We seek a crystal with an effective hole mass of 2.01 mₑ, within 0.07 mₑ, among 12 sheets that contain selenium. Each candidate is calculated in turn with rev-vdW-DF2, using VASP. The table below lists the band gap for each candidate. These values come from earlier calculations.

```
candidate          form  band gap (eV)
PdSeO3     single layer          1.052
SnSe2          2 layers          0.573
ZrHf4Se10      2 layers          0.396
Hf2Se3S    single layer          0.562
Sb2Se3     single layer          0.798
HgSnSe2    single layer          0.360
Sn4Te2SeS  single layer          0.609
WMoTeSe3       2 layers          0.932
Hf3Se5S    single layer          0.629
Ge3SnSe4   single layer          1.067
Ga3InSe4       2 layers          1.143
In4Te2SeS      2 layers          0.580
```

The choice among candidates rests on a trend seen earlier for sheets that contain selenium. There, a larger effective hole mass mostly accompanies a larger band gap.

1. First, Sb2Se3 is examined. Its effective hole mass is 0.61 mₑ.
2. Since the result is too low, a candidate with a larger band gap is chosen. Ga3InSe4 has a band gap of 1.143 eV and gives 2.06 mₑ.

It meets the target of 2.01 mₑ within the tolerance. The search ends after two runs.